### Selecting among crystals that contain scandium a crystal with a prescribed formation energy

From 11 crystals that contain scandium, a crystal is to be identified whose formation energy is -0.4747 eV/atom, within 0.0900 eV/atom. The formation energy is obtained one candidate at a time from r2SCAN calculations in VASP 6.6.1.

Earlier calculations provide the mean nearest-neighbour distance for every candidate, as shown below.

<table>
<tr><th>candidate</th><th>structure</th><th>mean nearest-neighbour distance (Å)</th></tr>
<tr><td>YSc2GaN4</td><td>P4/mmm</td><td>2.13</td></tr>
<tr><td>ScPb2SbO6</td><td>P4/mmm</td><td>2.16</td></tr>
<tr><td>ScAsO4</td><td>Cmmm</td><td>1.87</td></tr>
<tr><td>ScAl2GaSb4</td><td>Cm</td><td>2.69</td></tr>
<tr><td>ScCuTeS</td><td>Pmm2</td><td>2.46</td></tr>
<tr><td>La3Lu4ScS12</td><td>Pm</td><td>2.66</td></tr>
<tr><td>Sc2GaN3</td><td>I4/mmm</td><td>2.15</td></tr>
<tr><td>MgScAu6</td><td>P-3m1</td><td>2.91</td></tr>
<tr><td>Sc2InCuO4</td><td>P-6m2</td><td>2.03</td></tr>
<tr><td>Na3ScF6</td><td>Fm-3m</td><td>2.20</td></tr>
<tr><td>ScGaGe</td><td>P6_3/mmc</td><td>2.71</td></tr>
</table>

Since earlier results for crystals that contain scandium show that a larger mean nearest-neighbour distance mostly accompanies a higher formation energy, this relation serves as a guide in choosing among the candidates. The first candidate is YSc2GaN4, whose formation energy comes out as -1.5665 eV/atom. As the value falls short of the target, the next candidate should have a larger mean nearest-neighbour distance. This is ScCuTeS, at 2.46 Å, which gives -1.1026 eV/atom. The last two results suggest, by a linear estimate, a mean nearest-neighbour distance of about 2.91 Å. MgScAu6 is closest among those left, at 2.91 Å. It yields -0.5092 eV/atom. This lies within the tolerance, and the crystal is accordingly the one sought.